How a crystal with a target static permittivity is picked out from crystals of space group C2

The task is to find which of 8 crystals of space group C2 has a static permittivity of 6.0, within 0.2. For this, the static permittivity of one candidate after another is calculated with PBEsol, using Quantum ESPRESSO. Earlier calculations have provided the band gap of all candidates. They are collected in the following table.

```
candidate  band gap (eV)
Si2CO6             6.167
Si2SnO6            3.327
AgAsO2             2.270
AlBN2              2.616
HfSi2O6            5.089
SiO2               5.763
CO2                7.544
TiSi2O6            4.338
```

In earlier results for crystals of space group C2, crystals with a larger band gap mostly showed a lower static permittivity. Candidates are therefore picked with this trend in mind. To begin with, the static permittivity of SiO2 is calculated. It is 3.5. A smaller band gap should bring the value up, so HfSi2O6 is chosen, with 5.089 eV. Its result is 4.9. By a linear estimate through the last two points, a band gap of about 4.559 eV would be needed. Of the candidates not yet calculated, TiSi2O6 comes nearest, at 4.338 eV, and its result is 5.6. From the last two results, a straight line suggests a band gap of about 3.909 eV. The candidate closest to this is Si2SnO6, with 3.327 eV, and a value of 5.9 is found. This crystal is therefore the one that was looked for, and the search is complete.